Calculations with r2SCAN in GPAW 26.7.0, carried out for one candidate at a time, are used to find which of 13 crystals that contain potassium has a formation energy of -0.49 eV/atom within 0.09 eV/atom. Values of volume per atom for the candidates, obtained in earlier calculations, are collected in the table below.

\begin{tabular}{lr}
\hline
candidate & volume per atom (Å³) \\
\hline
K4ZnBi2 (C222\_1) & 40.85 \\
KBrF4 (I4/mcm) & 17.57 \\
KNiF3 (cubic perovskite) & 12.96 \\
KAlAgF5 (Pmmm) & 14.95 \\
K2CuPbI6 (Fm-3m) & 41.00 \\
KPH2SO3 (Cm) & 14.32 \\
KCdI3 (cubic perovskite) & 41.86 \\
KPH2SeO3 (Cm) & 14.97 \\
KS (NiAs type) & 28.13 \\
K2TaBr6 (Fm-3m) & 31.83 \\
KAlTeS (Pmm2) & 32.13 \\
KIF4 (I4/mcm) & 19.16 \\
K3NaH4 (Pmmm) & 20.15 \\
\hline
\end{tabular}

Earlier results for crystals that contain potassium show that those with a larger volume per atom mostly have a higher formation energy. This trend guides the choice of candidates. Calculated first, KBrF4 has a formation energy of -1.75 eV/atom. Since the result is too low, KAlTeS is chosen next for its larger volume per atom (32.13 Å³). Its calculation yields -1.03 eV/atom. This is too low, so a crystal with a larger volume per atom is taken next: K4ZnBi2, whose volume per atom is 40.85 Å³. It gives -0.49 eV/atom. The result matches the target of -0.49 eV/atom within the tolerance, so this is the crystal that was looked for.